Screening crystals that contain magnesium for a target density

We searched among 14 crystals that contain magnesium for one with a density of 5.86 g/cm³, within 0.10 g/cm³, calculating the density with PBEsol in GPAW 26.7.0 for one candidate at a time.

The table below gives the known mean atomic mass for every candidate.

```
candidate,structure,mean atomic mass (u)
MgZn2CdS4,Pm,49
MgZn2S3,P3m1,42
Ba2MgWO6,Fm-3m,58
Sr2MgMoO6,Fm-3m,39
SrMgCuBi2,P3m1,119
LiMg,CsCl type,16
MgHgSe2,R3m,96
MgHgTe2,R3m,120
MgPbF6,P4/mmm,43
MgGeSe3,R3c,67
MgZnSe2,Fd-3m,62
YMg,CsCl type,57
MgGaHC,P4/mmm,27
Mg6Te5Se,P31m,72
```

Since earlier results for crystals that contain magnesium show that a higher density is mostly found where the mean atomic mass is higher, the search was directed accordingly.

We began with Sr2MgMoO6, for which the calculation yields 5.32 g/cm³.

The value falls short of the target, and we therefore selected MgZn2CdS4, whose mean atomic mass of 49 u is higher. Its calculation gives 3.85 g/cm³.

Contrary to the rule of thumb, the result for MgZn2CdS4 moved away from the target, indicating that the mean atomic mass is not the sole factor, and the search continued with the remaining candidates. As the value lies below the target, the search continued with MgHgSe2, which has a higher mean atomic mass of 96 u and gives 5.77 g/cm³.

The search concludes with MgHgSe2, whose value of 5.77 g/cm³ lies within the tolerance, after three runs.